This entry tracks a search over pressure for MgZnSeS (P3m1). The target is a band gap of 1.550 eV within 0.010 eV, and each run uses LDA in ABINIT. Relaxation of the structures was done separately, with PBEsol, ahead of these runs. Available settings for the runs: 0, 1.5, 3 and 6 GPa, and no others.

First run at 0 GPa: 1.512 eV. Since the opening run already used the extreme setting and fell short, the search can only move one way from here. Running 1.5 GPa next: 1.581 eV. No setting meets the tolerance. 0 GPa and 1.5 GPa are neighbours and bracket 1.550 eV, yet both miss. The nearer one is 1.5 GPa, with 1.581 eV. Linear interpolation puts the target at roughly 0.8 GPa.